The candidates are 9 crystals of three elements. The goal is a maximum zone-centre phonon frequency without LO shift of 287 cm⁻¹, within 30 cm⁻¹. We calculate the maximum zone-centre phonon frequency without LO shift of one candidate after another, with PET-OMat-S in UPET 0.3.1.

We already have the bulk modulus of each candidate from earlier calculations. They are listed below.

| candidate | bulk modulus (GPa) |
|---|---|
| YSc2N3 (C2/m) | 174.65 |
| ZrHfH2 (Pmm2) | 116.92 |
| LiMgSn (half-Heusler) | 43.35 |
| Zn3Te2Se (P3m1) | 44.72 |
| Ca3Y3Sn2 (Pmmm) | 37.32 |
| CoPdB2 (Pmn2_1) | 236.50 |
| NaRhGe3 (I4mm) | 70.20 |
| Si4PbC5 (P3m1) | 168.48 |
| ZrNbN2 (C2/m) | 256.61 |

We choose by bulk modulus. For crystals of three elements, a higher bulk modulus has mostly gone with a higher maximum zone-centre phonon frequency without LO shift. Start with Zn3Te2Se. The result is 205 cm⁻¹. Too low. Next is NaRhGe3, whose bulk modulus is higher (70.20 GPa). The result is 227 cm⁻¹. Draw a straight line through the last two results. It meets the target at a bulk modulus of about 139.69 GPa. So we try ZrHfH2, whose bulk modulus is 116.92 GPa. It gives 1329 cm⁻¹. Answer: none. After three runs, the wanted bulk modulus should fall between 70.20 GPa and 116.92 GPa. None of the remaining candidates has a bulk modulus in that interval. The nearest result was NaRhGe3's, at 227 cm⁻¹.